## A target minimum optical phonon frequency among crystals of space group Pm

One candidate at a time, PBE+D3(BJ) runs in VASP look for a crystal among 9 crystals of space group Pm with a minimum optical phonon frequency of 36 cm⁻¹, within 2 cm⁻¹.

Earlier calculations give the mean nearest-neighbour distance of each candidate:

| candidate | mean nearest-neighbour distance (Å) |
|---|---|
| GaIn3Te4 | 2.739 |
| LuNbS6 | 2.313 |
| Al4Te2SeS | 2.460 |
| PtSnSeS3 | 2.446 |
| In4TeSe2S | 2.643 |
| GeSnSe2S2 | 2.528 |
| GaIn3S4 | 2.455 |
| GaIn3Se4 | 2.587 |
| BiSb3Te6 | 3.030 |

Since a larger mean nearest-neighbour distance has mostly meant a lower minimum optical phonon frequency for crystals of space group Pm in earlier results, the next candidate is picked by its mean nearest-neighbour distance.

First candidate: GaIn3S4, with a minimum optical phonon frequency of 50 cm⁻¹. To come down, the next choice is GaIn3Se4, whose mean nearest-neighbour distance of 2.587 Å is larger. It gives 41 cm⁻¹. The linear estimate from the last two results is a mean nearest-neighbour distance of about 2.660 Å. The closest remaining candidate is In4TeSe2S, at 2.643 Å: 36 cm⁻¹. This is the crystal that was wanted, and the search ends.